Let us ask at what biaxial strain in the (001) plane the band gap of Si3GeO8 (Cmmm) equals 4.03 eV, allowing a tolerance of 0.01 eV. The answer comes from calculations with PBE, made in VASP 6.6.1. Before these calculations were made, the structures were relaxed with PBEsol, a different method. For this question the available settings are -0.8, 0, +0.8 and +1.6 %, and the answer must be drawn from among them.

We begin at 0 % and obtain 3.94 eV. This is too low, and a single run does not tell us in which direction to move, so a second run is made at -0.8 %. It gives 4.04 eV. The target of 4.03 eV is thus met within the tolerance, and the search ends. Exactly 4.03 eV would lie, by interpolation between the runs, at about -0.720 %.